# Finding the right share of Cl replaced by Br for the lattice parameter a of NbCl4 (C2/m)

The question was at which share of Cl replaced by Br the lattice parameter a of NbCl4 (C2/m) reaches 12.47 Å, to within 0.02 Å. I've tried to answer it with r2SCAN+D3(BJ)-ATM calculations in the unnamed plane-wave code. Bear in mind that the only settings available for runs are 0, 37.5, 62.5, 87.5 and 100 %.

I started at 0 %, which gave 11.86 Å. The opening run took the setting at one limit of the range and fell short. Every remaining candidate therefore lay on one side, and 37.5 % came next, giving 12.07 Å. That was the right direction but not far enough. Continuing to 62.5 % gave 12.27 Å. A straight line through the last two runs reaches the target at about 88 %. The nearest available setting is 87.5 %, which gave 12.47 Å. That falls within the tolerance, so no further runs were needed.